### Exercise: matching an effective electron mass within a set of crystals that contain sodium

The task is to find, among 9 crystals that contain sodium, a crystal whose effective electron mass is 0.59 mₑ within 0.07 mₑ. Each candidate is computed in turn with r2SCAN in VASP.

From earlier calculations we already have the band gap for every candidate:

| candidate | structure | band gap (eV) |
|---|---|---|
| NaIn2AgSe4 | Pc | 0.914 |
| NaScW2O8 | I-4 | 3.670 |
| NaLiY2S4 | P-1 | 2.365 |
| NaScSn2O6 | P4/mmm | 2.350 |
| NaHF2 | R-3m | 7.872 |
| Na3BSe2S | Cc | 2.631 |
| NaSbF6 | R-3 | 6.125 |
| K2NaRhF6 | Fm-3m | 2.606 |
| Na3Ta2NbB2O12 | Amm2 | 2.837 |

Since earlier results for crystals that contain sodium show that a larger band gap mostly comes with a larger effective electron mass, the band gap serves as a guide.

1. The first candidate is K2NaRhF6, whose effective electron mass comes out as 2.03 mₑ.
2. To bring the value down, NaIn2AgSe4 is calculated (band gap 0.914 eV, smaller): 0.13 mₑ.
3. Too low, then. Next is NaScSn2O6, whose band gap of 2.350 eV is larger, and it yields 0.36 mₑ.
4. To bring the value up, the next candidate has a larger band gap: NaLiY2S4 (2.365 eV). It returns 0.53 mₑ.

This is the crystal we were looking for, so the search ends.